The question addressed here is at which pressure the basal-plane phonon-limited resistivity at 300 K of Ru (hcp) equals 6.71 μΩ cm to within 0.07 μΩ cm. Calculations with r2SCAN in the unnamed code are used to answer it. The available runs are restricted to the settings 0, 4, 8, 12 and 16 GPa.

At 0 GPa, the first run yields 7.17 μΩ cm. Because the initial run was made at the extreme setting and its value was too high, the search could continue in one direction only. At 8 GPa the value is 6.38 μΩ cm. The last two results, joined by a straight line, reach the target at roughly 4.7 GPa. At 4 GPa, the nearest available setting, the result is 6.75 μΩ cm. With this result the target of 6.71 μΩ cm is met within the tolerance, and the search ends.